Among 15 crystals of space group P4/mmm, one with a density of 6.71 g/cm³, within 0.20 g/cm³, is sought. The density is obtained with WC in SIESTA, one candidate per run. The candidates and their known mean atomic mass are as follows.

| candidate | mean atomic mass (u) |
|---|---|
| HfNiSi2 | 73.34 |
| CaCuSe2 | 65.39 |
| SrSn2Pb | 133.06 |
| MgZnO2 | 30.42 |
| Ba2CoNiO5 | 52.48 |
| NaSn2BiO6 | 56.54 |
| LuYN2 | 72.97 |
| CaCuO2 | 33.91 |
| CaCuS2 | 41.94 |
| FeNi | 57.27 |
| ZnPd | 85.90 |
| KLaSn2O6 | 51.14 |
| BaZr2PbO6 | 62.30 |
| KSrTi2O6 | 31.84 |
| CoSi | 43.51 |

In earlier results for crystals of space group P4/mmm, the mean atomic mass and the density mostly rise together: a higher mean atomic mass comes with a higher density. This is used to select candidates.

The search starts with SrSn2Pb, which gives 7.60 g/cm³. The result is too high, so the next candidate has a lower mean atomic mass: HfNiSi2, at 73.34 u. It gives 8.74 g/cm³. The rule of thumb fails for HfNiSi2, whose result lies further from the target. The mean atomic mass is thus not decisive on its own, and further candidates are calculated. Since the value is above the target, a crystal with a lower mean atomic mass is chosen next. This is CaCuS2 (41.94 u), which gives 3.61 g/cm³. On a linear estimate, the target corresponds to a mean atomic mass of about 60.91 u. Among the candidates not yet tried, BaZr2PbO6 is closest with 62.30 u. Its result is 7.16 g/cm³. Joining the two most recent results by a straight line indicates a mean atomic mass of about 59.72 u. Among those left, FeNi (57.27 u) lies nearest and gives 8.78 g/cm³. The value for FeNi went the wrong way, which shows that mean atomic mass does not fully determine the result. The search continues. To bring the value down, CoSi is calculated next, with a lower mean atomic mass of 43.51 u. It yields 6.86 g/cm³. This is within the tolerance. The search ends after six runs with this crystal.